Finding the strain along [1-100] under uniaxial stress that gives ZrHfCN (P3m1) the transverse strain we want

Which strain along [1-100] under uniaxial stress gives ZrHfCN (P3m1) a transverse strain of 0.54 %, to within 0.05 %? We find out by calculating with PET-OMat-S in UPET 0.3.1. Here the calculations cover -2.4, -1.2, +1.2 and +2.4 % and no other settings.

Our first try is at +1.2 %, and it comes out at -0.25 %.

Right now we are too low. Here the physics helps: a crystal that is stretched in one direction usually shrinks across it. That points us to -1.2 %, which gives 0.26 %.

We take a linear estimate through the last two runs: about -2.5 %. The nearest available setting, -2.4 %, gives 0.54 %.

We now hit 0.54 % within the tolerance, which finishes the search after three runs.